### Finding the isotropic strain that gives SiC (P6_3mc) a set pressure

Which isotropic strain gives SiC (P6_3mc) a pressure of −9 GPa, within 1 GPa? Runs with LDA in the unnamed code settle it. Runs can be done only at +0.75, +1.5, +2.25 and +3 %.

A first calculation at +0.75 % yields −5 GPa. The value so far is too high. Since compressing the lattice raises the pressure, the next setting is +2.25 %, which gives −13 GPa. A straight line through the last two runs reaches the target near +1.50 %. The nearest available setting is +1.5 %, which gives −9 GPa. That meets the target −9 GPa within the tolerance. Search complete after three runs.